Among 9 crystals of space group Fm-3m, I'm looking for one whose bulk modulus comes to 149.36 GPa, within 5.00 GPa. Method: RPBE in SIESTA, one candidate per run.

Here is the volume per atom for each candidate, taken from earlier calculations.

```
candidate   volume per atom (Å³)
HfNbCl6                     30.3
Cs2LaAgCl6                  35.7
Sr3In                       41.9
Rb2CdHgF6                   19.5
Ba2NbAlO6                   13.3
Ba2TaAlO6                   13.3
Cs6TeSF2                    41.9
TiNbCl6                     28.7
Cs2LiLaCl6                  33.5
```

For crystals of space group Fm-3m, previous results show the bulk modulus is mostly lower where the volume per atom is larger. We use this to pick the next candidate.

Starting with Sr3In, the calculated bulk modulus is 17.93 GPa. That's too low, so next is a crystal with a smaller volume per atom: Ba2TaAlO6, at 13.3 Å³. It gives 148.94 GPa. This result fits, so this crystal is the answer and the search ends.